Searching crystals of four elements for a target elastic constant C44

This section searches 11 crystals of four elements for an elastic constant C44 of 71.29 GPa within 4.00 GPa. Each candidate is calculated in turn with MACE-MPA-0+D3(BJ) in MACE.

For each candidate, the volume per atom is already known from earlier calculations:

```
candidate   structure  volume per atom (Å³)
BaSrSeO        P4/mmm                 26.74
Zr2HfSnO8         I-4                 11.50
LuScAl2O6          R3                  9.92
GaIn3Te2S2       P3m1                 29.61
ZrHfSeS3         P3m1                 22.41
MgScGaO4          R3m                 11.37
Ba2SrTi3O9      P-3m1                 12.59
MgZnCd2O4        P3m1                 14.21
LiLaSn2O6       Fm-3m                 13.14
Y2GaInO6        P-6m2                 13.51
BiSb3Te5Se        R3m                 31.20
```

For crystals of four elements, earlier results link a larger volume per atom to a mostly lower elastic constant C44, and the search relies on this link.

For the first candidate, Ba2SrTi3O9, the calculation yields 105.21 GPa.

The result is too high. A larger volume per atom points to ZrHfSeS3, with 22.41 Å³, and the calculation gives 7.97 GPa.

A linear estimate from the last two results places the target near a volume per atom of 16.02 Å³. The nearest remaining candidate is MgZnCd2O4 (14.21 Å³), which yields 15.31 GPa.

We continue with LiLaSn2O6, whose volume per atom is smaller at 13.14 Å³, because the last result is too low. This yields 70.47 GPa.

This crystal is the one the search looks for, so it ends here.